Our aim is to tune the biaxial strain in the (10-10) plane until the band gap of Mg2Zn2SeS3 (P3m1) equals 1.831 eV within 0.020 eV, with every step computed using BLYP+D3 in SIESTA 5.4.2. A run is possible at each of 0, +0.8, +1.6 and +2.4 %, and these are the only settings we can use.

At 0 %, the initial run gives a value of 2.183 eV. An extreme setting was used for the first run, and the value it produced is too high. This leaves settings on one side only, and the natural next step is +0.8 %. That run gives 2.077 eV. If the last two results are joined by a straight line, the target falls at about +2.66 %. The closest setting on offer is +2.4 %, which gives 1.841 eV. This meets the target of 1.831 eV within the tolerance, and so the search is finished.